The question addressed here is which strain along [100] under uniaxial stress gives TaNbCoRu5 (Immm) a density of states near the Fermi level of 1.137 states/eV per atom, to within 0.004 states/eV per atom. Runs are carried out with PBE in the unnamed plane-wave code. Calculations can be run only at the following settings: -3, -1.5, 0, +1.5 and +3 %.

Run one is made at 0 % and gives 1.157 states/eV per atom.

The value is too high. With only one point there is no indication of direction, so a second run follows at −1.5 %, giving 1.137 states/eV per atom.

This is within tolerance of the target, so the search ends here.